Target elastic constant C13 among crystals that contain copper

This section searches 15 crystals that contain copper for an elastic constant C13 of 130 GPa ± 4 GPa. Calculations use PET-MAD-S 1.6 in UPET, one candidate at a time. The table lists the formation energy of every candidate, taken from earlier calculations.

```
candidate,structure,formation energy (eV/atom)
LiCu3Sn2,P-3m1,0.065
In2CuSbS2,I-4m2,-0.425
CdCu3S4,P3m1,-0.361
TiCu2HgTe4,I-42m,-0.323
CuPtIrRu,P3m1,0.042
MgTiCu2Te4,I-4,-0.522
GaCuTeSe,P3m1,-0.399
Rb5CuSe3,P-62m,-1.010
ZrHfCu,I4mm,-0.140
RbCu4Te3,P4/mmm,-0.314
NbCu2Pt,P4/mmm,-0.060
Ga2CuSbS2,I-4m2,-0.454
CuInS2,P-4m2,-0.661
LiLaCu2P2,P-3m1,-0.907
Cu3SeS2,P3m1,-0.260
```

In earlier results for crystals that contain copper, formation energy and elastic constant C13 mostly rise together: a higher formation energy means a higher elastic constant C13. This informs which candidate is tried. First calculated: Rb5CuSe3, with an elastic constant C13 of 2 GPa. This is too low, so a crystal with a higher formation energy is next: CuPtIrRu, with 0.042 eV/atom. It gives 130 GPa. The result matches 130 GPa, so this crystal is the one sought. The search ends after two runs.